# Step by step: matching a target electron affinity among films with (100) faces

Among 15 films with (100) faces, we look for one whose electron affinity comes to 4.528 eV, allowing 0.060 eV either way. We calculate the electron affinity with LDA in Quantum ESPRESSO 7.5, one crystal at a time.

For each candidate, the band gap is already known from earlier calculations. The table that follows lists them.

```
candidate          crystal structure                     film  band gap (eV)
Sr2MgWO6(100)                   I4/m                    8.2 Å           1.83
AlGaO3(100)                     C2/m                   11.5 Å           3.26
Si2GeSn(100)                    Pmma          8.0 Å, H-capped           0.40
GaAlP2(100)                    P-4m2                   17.3 Å           0.93
TiO2(100)                       C2/m                   11.6 Å           2.80
Zr2TeSO2(100)                   P2_1                   11.6 Å           0.95
SnPb4Se5(100)                 I4/mmm                    4.3 Å           1.26
GaCu2BSe4(100)                   I-4                   13.3 Å           0.34
Ag2Se(100)                      Cmcm                    4.5 Å           1.65
Zn5TeS4(100)                   I-4m2                    7.7 Å           1.37
Sr2ZrTiO6(100)                  I4/m                    8.3 Å           3.02
Zn3Hg3Cl2F10(100)                  –  10 Å, Cl at the surface           0.42
ScIn3Te4(100)                  I-42m                    4.1 Å           0.62
In3SbAsP(100)                   Imm2                    8.6 Å           0.59
InHO2(100)                    Pmn2_1                    8.1 Å           1.65
```

Let us use what is already known about films with (100) faces. For these crystals, earlier results show that a larger band gap mostly comes with a smaller electron affinity, and this helps us decide which candidate to try.

We begin the search with GaAlP2(100). The result is 4.703 eV.

The result is above the target. Moving to a larger band gap leads to SnPb4Se5(100), whose band gap is 1.26 eV. The calculation gives 3.619 eV.

Joining the last two results with a straight line points to a band gap near 0.98 eV. We choose Zr2TeSO2(100), whose band gap of 0.95 eV is closest, and get 4.566 eV.

This lies close enough to 4.528 eV, so the search ends with this crystal after three runs.